Mean nearest-neighbour distance as a selection criterion within crystals that contain selenium

The aim is to find, among 13 crystals that contain selenium, a crystal whose mean nearest-neighbour distance is 2.65 Å to within 0.02 Å. The mean nearest-neighbour distance was computed with AM05+U in VASP 6.6.1, one candidate at a time. The mean atomic mass of every candidate is known in advance and is listed below.

```
candidate           mean atomic mass (u)
MgZn3Se2S2 (P3m1)                     55
Ga2Cu2Se3S (C2)                       67
Zn2Cd2SeS3 (P3m1)                     66
Cd5Te3Se2 (I-4m2)                    110
Zn3CdSe2S2 (P3m1)                     66
Zn2Hg2SeS3 (P3m1)                     88
Zn3HgSe2S2 (P3m1)                     77
GaCuSeS (Cc)                          61
ZnSe (zinc blende)                    72
Mg2Zn2SeS3 (P3m1)                     44
Zn2CdSe3 (P3m1)                       80
CuSe (P4_2/mmc)                       71
Hg5Te3Se2 (I-4m2)                    154
```

Earlier results for crystals that contain selenium show that those with a higher mean atomic mass mostly have a larger mean nearest-neighbour distance. We use this to guide the choice of candidates.

We started with Zn3CdSe2S2, which gives 2.37 Å. The result falls short of the target, which points to a crystal with a higher mean atomic mass. For Zn2Hg2SeS3, with 88 u, the value is 2.41 Å. Too low a value calls for a higher mean atomic mass. The next candidate is Hg5Te3Se2, at 154 u, and it gives 2.75 Å. This is above the target, so we turned to Cd5Te3Se2, whose mean atomic mass of 110 u is lower. Its result is 2.73 Å. After four runs, the search was stopped without a match. Read together with the selection rule, the computed values point to a mean atomic mass between 88 u and 110 u, but none of the remaining candidates lies in that range. Of all results, that of Cd5Te3Se2 came closest, at 2.73 Å.